For B3PN2 (Imm2), the strain along [100] under uniaxial stress giving a transverse strain of -0.233 %, to within 0.020 %, was sought through a series of calculations with GFN1-xTB in tblite. At no setting other than -1.6, -0.8, +0.8 and +1.6 % was a run possible.

At +0.8 %, the starting point, the result was -0.112 %. +1.6 % was tried next and gave -0.225 %. It had been chosen because the value was too high and because a crystal that is stretched in one direction usually shrinks across it. This was within the tolerance, and the search ended.